The biaxial strain in the (111) plane is sought at which ZnS (zinc blende) has a minimum direct gap of 2.244 eV (tolerance 0.004 eV). Runs are done with PBE in FLEUR. The crystal structures were relaxed with PBEsol beforehand. Calculations are restricted to the settings -1, -0.5, 0, +0.5 and +1 %.

Run 1 at 0 %: 2.235 eV. The value falls short of the target. To establish which way to go, a run at +1 % follows. It gives 2.116 eV. The step was in the wrong direction. A run at -1 %, on the other side, returns 2.256 eV. The results at -1 % and 0 % bracket the target. A run at -0.5 %, between them, yields 2.244 eV. This agrees with the target within tolerance, which ends the search.